Locating a chosen bulk modulus among crystals of space group Imm2 that contain sulfur

Which of 13 crystals of space group Imm2 that contain sulfur reaches a bulk modulus of 49 GPa, within 4 GPa? We answer by computing candidates in turn with PET-MAD-S 1.6 in UPET. The table gives the formation energy of the candidates, taken from earlier calculations.

| candidate | formation energy (eV/atom) |
|---|---|
| Cd2HgSeS2 | -0.616 |
| Zn5SeS4 | -0.989 |
| Nb2CS | -0.796 |
| Zn3Hg2SeS4 | -0.669 |
| Au2SnS3 | -0.125 |
| Cu2GeSe2S | -0.320 |
| Zn4CdTe4S | -0.649 |
| ZnCd4S5 | -0.859 |
| TiTaS2 | -1.258 |
| MgBe4Se4S | -1.059 |
| Sc4Cu4Se7S | -1.168 |
| ZnHg2TeS2 | -0.408 |
| Zr2SeS | -1.714 |

Earlier results for crystals of space group Imm2 that contain sulfur show that a higher formation energy mostly goes with a lower bulk modulus. This trend guides the choice of candidates.

We compute Zn3Hg2SeS4 first and obtain 64 GPa. The value lies above the target, so we move to a higher formation energy. Cd2HgSeS2 has -0.616 eV/atom and gives 55 GPa. This exceeds the target. The next candidate has a higher formation energy. We choose ZnHg2TeS2, with -0.408 eV/atom, which yields 52 GPa. With this result inside the tolerance, the search identifies this crystal and stops.